# Target density for Cu (fcc): search over pressure

The question for Cu (fcc) is which pressure gives a density of 9.50 g/cm³ within 0.03 g/cm³. Runs with MEAM in LAMMPS settle it. Calculations can be done at 0, 2.5, 5, 7.5 and 10 GPa only, which sets the resolution of the answer.

At 0 GPa, the first result is 8.95 g/cm³. So far the result is too low. It is known that pressure raises the density. This points to 2.5 GPa as the next setting, which yields 9.10 g/cm³.

A straight line through the last two runs reaches the target at about 9.2 GPa. The nearest available setting is 10 GPa, which gives 9.51 g/cm³. This is within the tolerance, so the search stops here.